The workflow calculates the formation energy of 11 crystals of three elements, one at a time. It stops when a result lies within 0.10 eV/atom of −0.50 eV/atom. The calculations use MACE-MPA-0+D3(BJ) in MACE.

The table below gives the known mean atomic mass of each candidate.

| candidate | structure | mean atomic mass (u) |
|---|---|---|
| CuInS2 | P-4m2 | 60.62 |
| ScAlN2 | Pmn2_1 | 24.99 |
| CaZn3O4 | R-3m | 37.53 |
| Ca4Bi2O | I4/mmm | 84.90 |
| Mg2Pt3O8 | R-3m | 58.60 |
| Ag2ICl | P4mm | 94.52 |
| Zn5Hg3O8 | Pm | 66.04 |
| BaTiO3 | Amm2 | 46.64 |
| Mg4I5Br3 | Cm | 80.95 |
| Sc3Ga5N8 | I-4m2 | 37.22 |
| YAlO3 | R-3 | 32.78 |

Earlier results cover crystals of three elements. They show that a higher mean atomic mass mostly comes with a higher formation energy. The workflow uses this to pick candidates.

The first candidate is CaZn3O4. Its formation energy comes out as −1.87 eV/atom.

The target is higher than this result. The next choice is Zn5Hg3O8, whose mean atomic mass is higher, at 66.04 u. It gives −1.09 eV/atom.

Fitting a straight line to the last two results gives a mean atomic mass of about 87.61 u. Of the candidates left, Ca4Bi2O is closest, with 84.90 u. It yields −1.63 eV/atom.

The rule of thumb fails for Ca4Bi2O, whose result moved away from the target. This shows that the mean atomic mass does not explain everything. The search proceeds. Since the value is too low, the next crystal needs a higher mean atomic mass. Ag2ICl has a mean atomic mass of 94.52 u. Its calculated value is −0.46 eV/atom.

This crystal is the one that was looked for. The search ends here.